This workflow searches for the strain along [1-100] under uniaxial stress that brings the volume per atom of Al2O3 (R-3c) to 8.45 Å³ (tolerance 0.01 Å³). Each run is a rigid-ion Morse calculation in LAMMPS. The permitted settings are fixed at -1.5, 0, +1.5 and +3 %, and no other values can be requested.

The search begins with a run at 0 %. The result is 8.34 Å³.

Because stretching a crystal usually gives it more volume and the current value is too low, the workflow selects +3 % as the next setting. It returns 8.45 Å³.

With this value inside the tolerance, the workflow finishes.